# Crystals of space group P3m1: search by minimum optical phonon frequency

Problem: which of 12 crystals of space group P3m1 has a minimum optical phonon frequency of 55.29 cm⁻¹ within 3.00 cm⁻¹? The minimum optical phonon frequency is calculated one candidate at a time with PBEsol in VASP. Values of mean nearest-neighbour distance for the candidates, from earlier calculations:

```
candidate   mean nearest-neighbour distance (Å)
Mg2Hg2SeS3                               2.5092
HfNbMo2N4                                2.1556
CuAgRu                                   2.6150
Al2GaSb2As                               2.5628
AgPdSnSb                                 2.7346
Sc2AlGaN4                                1.9622
Al2GaB3N6                                1.6595
ZnHg2Se3                                 2.5544
Al3InN4                                  1.9139
In4SbAs2P                                2.6283
Ga2InAs3                                 2.4787
In3P2N                                   2.3527
```

Earlier results for crystals of space group P3m1 show that those with a larger mean nearest-neighbour distance mostly have a lower minimum optical phonon frequency. This guides the choice of the next candidate.

The first run, on Mg2Hg2SeS3, yields 23.27 cm⁻¹.

The result falls short of the target. The next candidate has a smaller mean nearest-neighbour distance: HfNbMo2N4 (2.1556 Å), giving 79.14 cm⁻¹.

From a straight line through the two latest results, the mean nearest-neighbour distance sought is about 2.3065 Å, so In3P2N, whose mean nearest-neighbour distance of 2.3527 Å is nearest among those remaining, is calculated next. It gives 44.94 cm⁻¹.

The search ends without a result. From the results so far and the rule that guided the search, the wanted crystal should have a mean nearest-neighbour distance between 2.1556 Å and 2.3527 Å. No untried candidate lies in this range. The closest result is that of In3P2N, 44.94 cm⁻¹.